## Matching a required band gap within a set of crystals that contain sulfur

Calculations with LDA in VASP were run on one candidate at a time to find which of 11 crystals that contain sulfur had a band gap of 0.85 eV, within 0.09 eV. The following values of mean nearest-neighbour distance, one per candidate, came from earlier calculations.

| candidate | mean nearest-neighbour distance (Å) |
|---|---|
| Hg7Te5SeS (Cm) | 2.68 |
| CdPbS2 (R3m) | 2.57 |
| Ba2BiSbS6 (Fm-3m) | 2.71 |
| InAuSeS (P3m1) | 2.48 |
| AlPS4 (P-42c) | 2.09 |
| K2TaBiS6 (P4/mmm) | 2.65 |
| AuBS2 (I-42d) | 2.06 |
| In2TeS (P2_1/m) | 2.73 |
| ZnS (zinc blende) | 2.30 |
| FeS2 (Pnnm) | 2.18 |
| Na3LiS4 (P3m1) | 2.45 |

The choice was guided by earlier results for crystals that contain sulfur: in most of them, a larger mean nearest-neighbour distance came with a smaller band gap. InAuSeS was calculated first and gave 0.00 eV. The result was below the target, so the next candidate had a smaller mean nearest-neighbour distance. This was FeS2 (2.18 Å), which gave 0.86 eV. This crystal was accepted as the one sought, which ended the search.